At which pressure does the shortest interatomic distance of SnO2 (rutile) come to 2.026 Å, within 0.006 Å? Calculations with PBEsol in the unnamed code answer this. Calculations can be run only at the following settings: -2, -1, 0, 2.1, 4.5, 9, 15, 22.5 and 30 GPa.

At 22.5 GPa, the first calculation gives 1.982 Å. With the result too low, the choice of the next setting follows from the fact that pressure usually brings the atoms closer together. Running 15 GPa gives 2.004 Å.

From the last two runs, a linear estimate places the target near 7.5 GPa. The run at 9 GPa, the nearest available setting, gives 2.026 Å. That result is close enough to 2.026 Å, and the search stops.